# Finding the biaxial strain in its plane at which BiSb3Te6 (single layer) reaches a chosen electron affinity

We want to know the biaxial strain in its plane for which the electron affinity of BiSb3Te6 (single layer) comes to 4.41 eV within 0.01 eV. Calculations with HSE06, carried out in VASP 6.6.1, will tell us. The crystal structures used here had been relaxed beforehand with PBEsol. You are limited to the settings 0, +0.5, +1 and +1.5 %, and no runs can be made at values in between.

As a starting point we take 0 %, and the result is 4.14 eV.

Run one took an extreme setting and fell short. Settings on one side are all that is left. Trying +1 % gives 4.32 eV.

A linear estimate from the last two runs puts the target at roughly +1.50 %. The nearest setting available is +1.5 %, which gives 4.41 eV.

Since the value now falls within the tolerance, no further runs are needed, and the search finishes after three runs.